The effective electron mass across crystals of three elements and the choice of a candidate

The aim of this numerical experiment is to find, among 13 crystals of three elements, one whose effective electron mass is 0.323 mₑ within 0.010 mₑ. The effective electron mass is calculated with GLLB-SC in GPAW 26.7.0, one candidate at a time. The crystal structures were taken from an earlier relaxation with HSE06.

Earlier calculations provide the band gap for every candidate, and these values are collected in the table below.

\begin{tabular}{lrr}
\hline
candidate & structure & band gap (eV) \\
\hline
Si3Ge3N8 & C2 & 4.88 \\
CdSiP2 & I-42d & 2.37 \\
ZnSnP2 & I-42d & 1.65 \\
CdSiAs2 & I-42d & 1.32 \\
Ge3Sn3N8 & Imm2 & 1.51 \\
SrSnO3 & Imma & 4.02 \\
MgGeSb2 & I-42d & 0.90 \\
CdTiO3 & I4/mcm & 3.61 \\
GaCuO2 & R-3m & 2.09 \\
Si3Sn3N8 & C2 & 2.85 \\
Ge2Bi2Te5 & Cm & 0.60 \\
TaNbO5 & Cm & 5.38 \\
Al3InP4 & Amm2 & 2.49 \\
\hline
\end{tabular}

Since earlier results for crystals of three elements show a larger effective electron mass mostly accompanying a larger band gap, this relation serves as a guide in the search. The calculation for GaCuO2, the first candidate, yields 0.441 mₑ. The result is above the target, so we continue with CdSiAs2, a candidate with a smaller band gap (1.32 eV), and obtain 0.073 mₑ. From the last two results on a straight line, the target lies at about 1.84 eV in band gap. The run on ZnSnP2 (1.65 eV) gives 0.096 mₑ. The search ends here without a match. Judging from the results so far and the rule that guided the selection, the sought crystal should have a band gap between 1.65 eV and 2.09 eV, yet none of the untried candidates falls within that interval. The closest result was that of GaCuO2, with 0.441 mₑ.